### Finding the biaxial strain in the (0001) plane that sets the density of W2SeS3 (P3m1)

Worked exercise: using PBE+D3(BJ) in GPAW 26.7.0, determine the biaxial strain in the (0001) plane for which the density of W2SeS3 (P3m1) equals 8.147 g/cm³ to within 0.030 g/cm³. Runs are available at -2.4, -1.2, 0, +1.2 and +2.4 % only, so the answer must be sought among these settings.

At +2.4 % the calculation gives 8.048 g/cm³.
Our value is too low at this stage. Since stretching a crystal usually lowers its density, the next setting to try is 0 %, and it gives 8.365 g/cm³.
From a linear estimate, about +1.7 % should hit the target. The closest available setting is +1.2 %, and its result is 8.207 g/cm³.
The neighbouring settings +1.2 % and +2.4 % give results on either side of the target of 8.147 g/cm³, and neither is within the tolerance. Of the two, +1.2 % comes closer, with 8.207 g/cm³. If the result varied linearly between them, the target would be reached at about +1.7 %.